**Finding the share of N replaced by As that gives NbN (I4_1md) the wanted lattice parameter c**

At which share of N replaced by As does the lattice parameter c of NbN (I4_1md) reach 10.360 Å, within 0.070 Å? I ran PBE calculations in VASP to find out. For this check, the available settings are 0, 25, 50, 75 and 100 %, so the answer has to come from one of those.

Starting at 50 % gives 11.017 Å.
The value is above the target, but one run says nothing about the slope. A second run at 75 % gives 11.449 Å.
Wrong direction. Going to the other side, at 0 %, gives 10.329 Å.
That is within the tolerance, so the search stops here.
Interpolated, the setting for exactly 10.360 Å is about 2.3 %.